## Matching a wanted bulk modulus within crystals of space group P-43m

The task is to find, among 11 crystals of space group P-43m, a crystal with a bulk modulus of 88.0 GPa to within 5.0 GPa. Each candidate is calculated in turn with PET-OMat-S in UPET.

The table below gives the mean nearest-neighbour distance of each candidate, taken from earlier calculations.

| candidate | mean nearest-neighbour distance (Å) |
|---|---|
| ZnCd3Se4 | 2.575 |
| Cd4TeSe3 | 2.720 |
| TaSi3Ge4 | 2.462 |
| Na3CaYS4 | 2.707 |
| Mg3Cu3Sb4 | 2.692 |
| Mn4SnN4 | 1.968 |
| Ga3BP4 | 2.173 |
| MgCd3Te4 | 2.840 |
| Si5C3 | 1.998 |
| PdPtSi | 2.477 |
| Lu3YNi4Sb4 | 2.711 |

For crystals of space group P-43m, earlier results indicate that the bulk modulus is mostly lower where the mean nearest-neighbour distance is larger, and the search made use of this.

The first candidate is TaSi3Ge4, whose bulk modulus comes out as 68.2 GPa. With the result too low, the search moves to Ga3BP4, whose mean nearest-neighbour distance of 2.173 Å is smaller, and obtains 90.0 GPa. Its value matches the target of 88.0 GPa within the tolerance, so this crystal is the one the search was looking for.